Which of 12 films with (11-20) faces had an ionisation energy of 6.3 eV, within 0.1 eV? To find out, we calculated the ionisation energy of one candidate at a time, using RPBE in VASP. Before these calculations, the crystal structures had been relaxed with PBE. We began by looking up the band gap of each candidate, which earlier calculations had already provided. These values are collected here.

\begin{tabular}{lrrr}
\hline
candidate & crystal structure & film & band gap (eV) \\
\hline
AlGa2N3(11-20) & P3m1 & 8.0 Å & 1.64 \\
MgZnSeS(11-20) & P3m1 & 4.1 Å & 3.17 \\
GeTe(11-20) & R3m & 16.9 Å & 0.68 \\
AlInAsP(11-20) & P3m1 & 10.3 Å & 1.30 \\
Ga2InAs2P(11-20) & P3m1 & 10.3 Å & 1.02 \\
SiGe5(11-20) & P3m1 & 8.1 Å, H-capped & 1.11 \\
PbAs2O6(11-20) & P-31m & 5.0 Å & 3.30 \\
GeSn2C(11-20) & R3m & 4.0 Å & 0.53 \\
SiGe2Pb(11-20) & R3m & 4.2 Å & 0.43 \\
GaAs(11-20) & wurtzite & 10.1 Å & 1.18 \\
AlInO3(11-20) & R3c & 10.4 Å & 1.83 \\
YScIn2N4(11-20) & – & 7 Å, Y at the surface & 1.19 \\
\hline
\end{tabular}

Among films with (11-20) faces, a larger band gap had mostly gone together with a higher ionisation energy in earlier results. This pattern helped us decide which candidate to try.

We began with AlInAsP(11-20) and obtained an ionisation energy of 5.1 eV.

The result was below the target. We therefore picked MgZnSeS(11-20), with a larger band gap of 3.17 eV, and got 6.2 eV.

This was the crystal we had been looking for, so the search stopped here.